To find which of 10 crystals that contain lead reaches a minimum direct gap of 2.36 eV within 0.08 eV, calculations with G0W0@PBE in ABINIT are made candidate by candidate. Prior to the calculations, PBEsol was used to relax the crystal structures.

For every candidate the mean atomic mass is already known, as listed below.

| candidate | mean atomic mass (u) |
|---|---|
| PbBrF (P4/nmm) | 102.0 |
| SnPbO3 (Amm2) | 74.8 |
| PbTiO3 (R3m) | 60.6 |
| TlPbBr3 (cubic perovskite) | 130.3 |
| MgPb2SeS2 (P3m1) | 97.0 |
| MgPbSeS (P3m1) | 85.6 |
| NaPbI3 (cubic perovskite) | 122.2 |
| CsPbI2Br (P4/mmm) | 134.8 |
| CsPbI3 (cubic perovskite) | 144.2 |
| HgPbSe2 (P3m1) | 141.4 |

Among crystals that contain lead, a higher mean atomic mass has mostly gone with a smaller minimum direct gap in earlier results, and this guides the search. First comes CsPbI3, with a minimum direct gap of 1.90 eV. Too low a result calls for a lower mean atomic mass, and CsPbI2Br, with 134.8 u, gives 1.98 eV. Linear estimation from the last two results suggests a mean atomic mass of about 90.2 u. Nearest among those left is MgPbSeS, with 85.6 u, which gives 2.68 eV. A straight line through the last two results puts the target at a mean atomic mass of about 108.1 u. Of those left, PbBrF comes nearest (102.0 u), and it gives 4.01 eV. Against expectation, PbBrF led away from the target, so factors besides the mean atomic mass matter. The search continues nonetheless. With the result above the target, TlPbBr3 is chosen for its higher mean atomic mass of 130.3 u. It gives 2.28 eV. The crystal thus meets the target within the tolerance, and the search ended.